Which of the crystals that contain nitrogen has the wanted mean nearest-neighbour distance

This page tracks a search among 15 crystals that contain nitrogen. The goal is a mean nearest-neighbour distance of 2.135 Å, give or take 0.030 Å. Candidates are calculated one by one with PET-OMat-S in UPET 0.3.1. Each candidate comes with a known mean atomic mass, shown here.

| candidate | mean atomic mass (u) |
|---|---|
| WMoN2 (P-3m1) | 77.0 |
| Sc2GaN3 (C2/m) | 33.6 |
| Ti3N (P6_322) | 39.4 |
| WN (P6_3mc) | 98.9 |
| Y3InN4 (I4/mmm) | 54.7 |
| Hf2NbCN2 (Imm2) | 81.7 |
| ZnCd3N (Pm-3m) | 83.3 |
| Zr3Hf2N5 (Immm) | 70.1 |
| Ga2B3SbN6 (P3m1) | 31.5 |
| ZrHfNb2N4 (Pmm2) | 63.9 |
| Ta2V3CN4 (P3m1) | 58.3 |
| Si5GeN8 (Pm) | 23.2 |
| SnSeSN2 (I-4m2) | 51.6 |
| ScAl2In2N5 (R3m) | 39.9 |
| Li2Cd2PN (R3m) | 47.3 |

Among crystals that contain nitrogen, a higher mean atomic mass mostly goes with a larger mean nearest-neighbour distance. This comes from earlier results. It helps us pick the next candidate.

First up is ZrHfNb2N4, with a mean nearest-neighbour distance of 2.246 Å.

The result is above the target. The next candidate should have a lower mean atomic mass. We take SnSeSN2, whose mean atomic mass is 51.6 u, and get 2.129 Å.

The result is close enough to the target. So this crystal is the one we wanted.